Among 8 crystals that contain zinc, a crystal with a band gap of 0.814 eV ± 0.050 eV is sought. Candidates are calculated one after another using VASP at the rVV10 level.

The following values of formation energy were taken from earlier calculations on the candidates.

| candidate | structure | formation energy (eV/atom) |
|---|---|---|
| ZnIn2P2I2 | R3m | -0.26 |
| Zn5HgS6 | P1 | -0.62 |
| ZnPbS2 | P3m1 | -0.62 |
| ZnGeO2 | P4/nmm | -1.20 |
| Zn2Al2Se5 | P-3m1 | -0.65 |
| ZnPbSe2 | P6_3mc | -0.51 |
| ZnSb2P2I2 | R3m | -0.09 |
| ZnSn3O4 | P4mm | -1.37 |

Among crystals that contain zinc, a higher formation energy has mostly been found together with a smaller band gap in earlier results, and the search is guided accordingly.

A first calculation for ZnIn2P2I2 gave a band gap of 0.000 eV. To bring the value up, the next pick had a lower formation energy. It was ZnGeO2, whose formation energy was -1.20 eV/atom, and the result was 1.167 eV. Since the value was above the target, Zn2Al2Se5 was tried next, with a higher formation energy of -0.65 eV/atom. The result was 0.356 eV. The range from -1.20 eV/atom to -0.65 eV/atom is indicated for the formation energy of the wanted crystal by the results so far and by the rule used to guide the search. No untried candidate is found in that range, so the search is closed without a result. The closest value obtained was that of ZnGeO2, 1.167 eV.